At which biaxial strain in the (0001) plane does the band gap of Ca2AuBrO2 (R-3m) reach 4.074 eV, within 0.010 eV? Calculations with HSE06 in the unnamed code answer this. The available settings are -4.5, -3, -1.5 and 0 %. Runs at other settings are not possible.

Run 1 at -1.5 %: 4.023 eV.

To find the direction from a result that is too low, a second run is made at 0 %, giving 4.072 eV.

This is within the tolerance, so the search ends.